I used r2SCAN in VASP to find which of 11 crystals of space group Im-3m reaches a volume per atom of 20.982 Å³. The tolerance was 0.600 Å³, and each run covered one candidate.

For all candidates, the mean atomic mass is known beforehand:

```
candidate     mean atomic mass (u)
Ga4Co3Ir                      81.0
Ca3Au8                       154.2
AgTe3                        122.7
Cs4SnPb3Br12                 111.5
In7Pd3                       112.3
ZrV3Rh12                      92.4
In4Ni3Ag                      92.9
Cd7Pd3                       110.6
Zr4Co7Ge6                     71.4
MnGa4                         66.8
Pt3Sn7                       141.6
```

Among crystals of space group Im-3m, a higher mean atomic mass mostly goes with a larger volume per atom. That is what earlier results show. It guided my choice here. I started with In4Ni3Ag, which gives 16.308 Å³. The result is below the target. I moved to a crystal with a higher mean atomic mass, Cs4SnPb3Br12 with 111.5 u. It comes out at 41.288 Å³. The result is above the target. I moved to a crystal with a lower mean atomic mass, Cd7Pd3 with 110.6 u. It comes out at 21.019 Å³. So this is the crystal that meets 20.982 Å³.